# Finding the strain along [001] under uniaxial stress at which W3Mo5N8 (C2/m) reaches a target mean nearest-neighbour distance

The question addressed here is which strain along [001] under uniaxial stress brings the mean nearest-neighbour distance of W3Mo5N8 (C2/m) to 2.174 Å, to within 0.001 Å, and it is answered by a series of PET-OMat-S calculations with UPET. Only the settings -2, -1, 0, +1 and +2 % are admissible in the runs, which means that the search proceeds over these values alone.

We begin at 0 %, where the calculation yields 2.171 Å.

As the current result is too low and stretching a crystal usually moves its atoms apart, the search continues on the side this indicates, with +1 %. That run gives 2.174 Å.

With this value inside the tolerance, the search is complete after two runs.